## Adjusting pressure to reach a target band gap in RuC3Br2O3 (C2/m)

To find the pressure at which RuC3Br2O3 (C2/m) has a band gap of 2.182 eV within 0.006 eV, runs at several settings are calculated with optB88-vdW in VASP. The calculations start from structures that had already been relaxed with HSE06+D3. Calculations are available only at 0, 2, 4 and 8 GPa.

At 8 GPa, the first calculation gives 2.117 eV. At the first setting, which lies at the edge of the range, the value was too low. The search continues on the only side left, with 4 GPa, and the result is 2.153 eV. By a linear estimate from the last two runs, the target lies at about 0.8 GPa. The closest setting that can be used is 0 GPa, and it gives 2.232 eV. A straight line through the last two runs reaches the target at about 2.5 GPa. The nearest available setting is 2 GPa, which gives 2.186 eV. The target is reached within the tolerance, and the search finishes here.